## Strain along [1-100] under uniaxial stress and the density of ReMo3Se3S5 (P3m1)

At which strain along [1-100] under uniaxial stress does the density of ReMo3Se3S5 (P3m1) reach 6.56 g/cm³, within 0.01 g/cm³? Calculations with PBE+D3(BJ) in the unnamed plane-wave code answer this. The available settings are 0, +1, +2 and +3 %. No others can be used.

At 0 %, the first run yields 6.63 g/cm³. The value so far is too high. It is known that stretching a crystal usually lowers its density. The next run therefore used +2 % and gave 6.56 g/cm³. This meets the target of 6.56 g/cm³ within the tolerance. The search ends after two runs.